**Search across crystals that contain beryllium for a given minimum direct gap**

This workflow searches 10 crystals that contain beryllium for a minimum direct gap of 5.356 eV, accepting results within 0.200 eV. Each candidate is calculated in turn with LDA in GPAW 26.7.0. These calculations start from structures that had already been relaxed with PBEsol. The candidates, with their known values of mean atomic mass, are as follows.

```
candidate   structure  mean atomic mass (u)
ZnBeS2         P6_3mc                  34.6
ZnBeS2           P3m1                  34.6
BeCd2HgSe4       Pmm2                  93.8
Be4TeO7         F-43m                  23.0
BeS          wurtzite                  20.5
CsBe2BO3F2        R32                  27.5
Be3CdTe4           Cm                  81.2
Zn3BeTe4         P3m1                  89.4
Zn3BeS4          P3m1                  41.7
BeTeO4            I-4                  33.4
```

Among crystals that contain beryllium, a higher mean atomic mass has mostly gone with a smaller minimum direct gap in earlier results. The search uses this to decide which candidate to try.

1. First, ZnBeS2 (P6_3mc) is calculated, giving 3.057 eV.
2. The last result is short of the target, so the search moves to BeS, which has a lower mean atomic mass (20.5 u). It returns 5.387 eV.

The value is close enough to 5.356 eV, so this is the crystal required.